**Finding the biaxial strain in the (001) plane that gives TaTlO4 (Cmc2_1) the in-plane stress we want**

The question here is simple: which biaxial strain in the (001) plane gives TaTlO4 (Cmc2_1) an in-plane stress of 3.4 GPa, to within 0.3 GPa? We answer it step by step with MACE-MPA-0 calculations in MACE 0.3.16. We are limited to a fixed set of settings here, namely -1.6, -0.8, +0.8 and +1.6 %, so no other values can be chosen.

A first run at -1.6 % returns -3.3 GPa. So far the value is too low. Since more stretching needs more tensile stress, the next setting to try is +0.8 %, which gives 1.7 GPa. The last two runs define a straight line, which crosses the target near +1.62 %. The closest setting on offer is +1.6 %. It gives 3.5 GPa. That is close enough to the target of 3.4 GPa, and we can stop.